A search is made among 10 crystals of space group P6_3/mmc for an elastic constant C33 of 286.78 GPa, within 10.00 GPa. One candidate at a time is calculated, with MACE-MPA-0 in MACE 0.3.16.

The candidates and their mean nearest-neighbour distance, taken from earlier calculations:

```
candidate  mean nearest-neighbour distance (Å)
CuScO2                                  1.9100
Zr4AlC3                                 2.3895
Mg3Sn                                   3.1565
Al3Ge                                   2.8391
TaC                                     2.1332
Mg2In2O5                                2.0457
MgNb2                                   2.7672
LiSnPb                                  3.1464
MgCu2Si                                 2.4116
AlW4C3                                  2.2118
```

The choice was guided by earlier results for crystals of space group P6_3/mmc: where the mean nearest-neighbour distance is larger, the elastic constant C33 is mostly lower.

First candidate: Zr4AlC3. Result: 344.23 GPa.

Since the last value exceeds the target, a candidate with a larger mean nearest-neighbour distance is chosen. MgCu2Si (2.4116 Å) gives 283.01 GPa.

This crystal meets the target. The search was completed in two runs.